## Finding the thickness of a film with (010) faces that gives ZnCd3Se2S2 (Cm) a desired band gap

This section seeks the thickness of a film with (010) faces at which ZnCd3Se2S2 (Cm) attains a band gap of 2.355 eV, to within 0.040 eV, using PBEsol as implemented in Quantum ESPRESSO 7.5. Calculations are available only at 4.1, 6.2, 8.3 and 10.3 Å, so the answer can be given only in terms of these settings.

The first run, at 10.3 Å, gives 1.649 eV. The opening run used a setting at the limit of the range, and its value turned out to be too low. This left only one side of the range open, so the search moved on to 6.2 Å, where the value was 1.974 eV. The direction was right but the step was too small, so the search moves on to 4.1 Å, where the result is 2.367 eV. This lies within the tolerance of the target, and the search therefore ends here.